Task: find the pressure at which the density of Zn3SeS2 (P3m1) reaches 4.64 g/cm³, within 0.01 g/cm³. We answer this with Stillinger-Weber calculations in LAMMPS. You can run the calculation at 0, 1.5, 3 and 6 GPa, but at no other setting.

The first run is at 0 GPa. It gives 4.50 g/cm³. The current value is too low. Because pressure raises the density, the next setting is 1.5 GPa. This run gives 4.57 g/cm³. From the last two runs, a straight line points to about 3.0 GPa. We use 3 GPa, the nearest available setting. The result is 4.64 g/cm³. This is close enough to 4.64 g/cm³. We stop after three runs.

Here are all the runs, listed in the order in which they were done.

| pressure (GPa) | density (g/cm³) |
|---|---|
| 0 | 4.50 |
| 1.5 | 4.57 |
| 3 | 4.64 |